Here is our question. Which of 11 crystals of space group Imm2 has a maximum zone-centre phonon frequency without LO shift of 760 cm⁻¹, within 10 cm⁻¹? We calculate the maximum zone-centre phonon frequency without LO shift for one candidate at a time, using SevenNet-l3i5 in SevenNet. We already know the mean atomic mass of each candidate. They are shown in the table below.

| candidate | mean atomic mass (u) |
|---|---|
| MoSnTe2S2 | 89.00 |
| SrCaZr2O6 | 40.61 |
| Mg2Hg3Se5 | 104.52 |
| TiCoRuSi6 | 41.82 |
| CrNiTe2 | 91.47 |
| Mg2Hg3O5 | 73.04 |
| TaVN2 | 64.98 |
| Mg2Hg3S5 | 81.07 |
| SrAl2In2 | 74.24 |
| CdHg4Te5 | 155.28 |
| NiIr5Si3Ge3 | 110.16 |

We can use earlier results for crystals of space group Imm2. In these, a higher mean atomic mass usually comes with a lower maximum zone-centre phonon frequency without LO shift. So the mean atomic mass helps us choose.

1. Our first choice is TiCoRuSi6. For it we obtain 425 cm⁻¹.
2. This result is too low. So we pick a crystal with a lower mean atomic mass. We choose SrCaZr2O6, whose mean atomic mass is 40.61 u. It gives 767 cm⁻¹.

So this crystal matches the target of 760 cm⁻¹. We can stop the search now.